A screen of crystals that contain nitrogen by mean nearest-neighbour distance

Using PET-OMat-S+D3(BJ) in UPET 0.3.1, we calculate the mean nearest-neighbour distance of 15 crystals that contain nitrogen one by one until one reaches 2.22 Å, within 0.03 Å. The table below lists each candidate with its mean atomic mass, which is known in advance.

\begin{tabular}{lrr}
\hline
candidate & structure & mean atomic mass (u) \\
\hline
ScAl2GaIn2N6 & Cm & 40.2 \\
YSc2Al3N6 & Cm & 28.7 \\
Si3Ge3N8 & R-3m & 29.6 \\
H4CSN2 & Pnma & 9.5 \\
ScAlN2 & C2 & 25.0 \\
In4AsP2N & R3m & 76.3 \\
Li4NCl & R-3m & 12.9 \\
AlB5N6 & P31m & 13.8 \\
Sc2InN3 & C2/c & 41.1 \\
Ca2IN & R-3m & 55.3 \\
Si5CN8 & I-4 & 18.9 \\
YAlIn2N4 & I-4 & 50.2 \\
V3Al3N8 & Pm & 24.7 \\
Sr6AlInN6 & P-6 & 53.7 \\
Si2GeN4 & P2\_1/m & 26.4 \\
\hline
\end{tabular}

For crystals that contain nitrogen, previous results suggest a simple guide: where the mean atomic mass is higher, the mean nearest-neighbour distance is mostly larger as well. The candidates are picked with this in mind.

The first candidate is Si3Ge3N8, with a mean nearest-neighbour distance of 1.89 Å. The value is too low. A higher mean atomic mass should help, so YAlIn2N4 (50.2 u) is next. Its result is 2.02 Å. That is too low, so the next candidate has a higher mean atomic mass: Sr6AlInN6, with 53.7 u. It gives 2.23 Å. That is within the tolerance of the target, and this crystal is the one we wanted.